### Adjusting share of Fe replaced by Ni to reach a target net spin moment per atom in FeO (rock salt)

Using PBE in VASP 6.6.1, runs on FeO (rock salt) are made at several values of share of Fe replaced by Ni until the net spin moment per atom comes to 0.88 μB, within 0.06 μB. The accessible settings are limited to 0, 25, 50, 75 and 100 %, and the answer is therefore confined to these values.

The initial run at 75 % returned 1.24 μB. As the value is too high and the direction is not yet known, a second point was calculated at 50 %. The result was 1.50 μB. The direction taken was wrong. The next calculation, at 100 % on the other side, gave 0.88 μB. This result falls within the accepted tolerance around the target of 0.88 μB. No further setting was tested.